## Finding the pressure that gives GaIn3Pt2 (P-4m2) the wanted lattice parameter c

This memo tracks a search on GaIn3Pt2 (P-4m2). The pressure is varied until the lattice parameter c is 6.35 Å within 0.01 Å. All runs use PBE in VASP 6.6.1. The calculations cover 0, 1.5, 3 and 4.5 GPa. No other settings are available.

Run 1 at 0 GPa gives 6.41 Å.

The value so far is too high. Since pressure usually shortens the lattice parameters, the next setting is 1.5 GPa. It gives 6.37 Å.

Moving the right way, but not yet there. Next run: 3 GPa. It gives 6.34 Å.

This falls within the tolerance, and the search is done.

Between the runs, the interpolated setting for 6.35 Å is about 2.50 GPa.